Which of the crystals that contain cobalt has the wanted density

Let us find, among 10 crystals that contain cobalt, one whose density is 4.5 g/cm³ within 0.5 g/cm³. We calculate the candidates one by one with r2SCAN in the unnamed plane-wave code.

The candidates and their known mean atomic mass are as follows.

\begin{tabular}{lr}
\hline
candidate & mean atomic mass (u) \\
\hline
Al2CoNi (P4/mmm) & 42.90 \\
AlCoAg (I4mm) & 64.59 \\
TaCo2Ru (P4/mmm) & 99.97 \\
LiCo2O4 (Imma) & 26.97 \\
Co3Mo3Si2Ge2 (Pm) & 66.61 \\
Co2NiIrSi4 (Pm) & 60.14 \\
CaCo2O6 (P-31m) & 28.22 \\
CoPt2 (I4/mmm) & 149.70 \\
CoAu3 (Cu3Au type) & 162.46 \\
La7Co3 (P6\_3mc) & 114.92 \\
\hline
\end{tabular}

To choose the next candidate, we use a trend from earlier results for crystals that contain cobalt: where the mean atomic mass is higher, the density is mostly higher too. Our first calculation is for La7Co3, and it gives a density of 7.0 g/cm³. Too high a result points to a lower mean atomic mass, and Co3Mo3Si2Ge2, at 66.61 u, is calculated next, yielding 8.0 g/cm³. Contrary to what we expected, Co3Mo3Si2Ge2 is further from the target. Clearly, more than the mean atomic mass matters. Since the result exceeds the target, the next candidate has a lower mean atomic mass. This is CaCo2O6 (28.22 u), which gives 4.2 g/cm³. That matches the target of 4.5 g/cm³, so the search ends with this crystal.